For AlGaAsP (Pmc2_1), I searched for the pressure that gives a volume per atom of 21.730 Å³ within 0.040 Å³, using CHGNet 0.3.0 in the chgnet package. There are no runs outside 0, 0.5, 1, 1.5 and 2 GPa, so intermediate settings cannot be checked.

Starting at 2 GPa gives 21.393 Å³. The last value is too low, and pressure lowers the volume per atom. The next setting is therefore 1 GPa, with a result of 21.707 Å³. That is close enough to 21.730 Å³ to be within the tolerance, so no further runs are needed.